Using r2SCAN in GPAW, I searched for the biaxial strain in the (001) plane at which AlGa3P4 (P-43m) has a strain normal to the plane of -1.006 %, within 0.200 %. Keep in mind that calculations could only be done for -2.4, -1.2, +1.2 and +2.4 %.

Starting at -1.2 %, the result is 1.091 %.

The value so far is too high. Since a crystal that is stretched in a plane usually gets thinner across it, the next setting to try is +1.2 %, which gave -1.116 %.

Close enough: the result is within tolerance, and two runs were needed in total.

Exactly -1.006 % would fall at about +1.08 %, interpolated between the runs.